### Matching a target minimum direct gap within a set of crystals of four elements

Which of 10 crystals of four elements has a minimum direct gap of 1.27 eV, within 0.10 eV? Candidates were calculated one after another with mTASK in VASP 6.6.1. Each structure had been relaxed with HSE06 before the present calculations. The table below lists the known mean atomic mass of each candidate.

```
candidate             mean atomic mass (u)
AlAgHg2S4 (I-42m)                       83
Cd2Sn2AsP3 (C2)                         79
MgSnSbP (I2_12_12_1)                    74
ZrAl2PbO6 (R32)                         45
Cd4HgTe4Se (Imm2)                      124
Li2InBS4 (I-4)                          33
Cd2Ge2AsP3 (C2)                         67
SrZrAl2O6 (R32)                         33
MgSnAsP (I2_12_12_1)                    62
Mg2SiSnAs4 (I-4)                        62
```

Among crystals of four elements, a higher mean atomic mass has mostly gone with a smaller minimum direct gap in earlier results. The search was guided by this relation.

Starting with ZrAl2PbO6, we obtain a minimum direct gap of 3.83 eV.

Next, AlAgHg2S4 was chosen for its higher mean atomic mass of 83 u, since the previous value was too high. It yields 1.64 eV.

With the value above the target, we turned to Cd4HgTe4Se, whose mean atomic mass is higher at 124 u, giving 1.26 eV.

Accordingly, this is the crystal being sought, found after three runs.